Choosing the pressure to tune the mean nearest-neighbour distance of ScBP2 (Amm2)

We searched for the pressure that brings the mean nearest-neighbour distance of ScBP2 (Amm2) to 2.0393 Å within 0.0010 Å, using PBEsol in VASP. The possible settings are 0, 4, 8 and 12 GPa, and no others.

At 12 GPa, the starting value is 2.0111 Å. So far the result is too low, and pressure usually brings the atoms closer together. The search therefore moves to 4 GPa, with 2.0273 Å. A straight line through the last two runs reaches the target near -1.9 GPa. The nearest available setting, 0 GPa, gives 2.0387 Å. With 2.0387 Å at 0 GPa, the target of 2.0393 Å is met after three runs.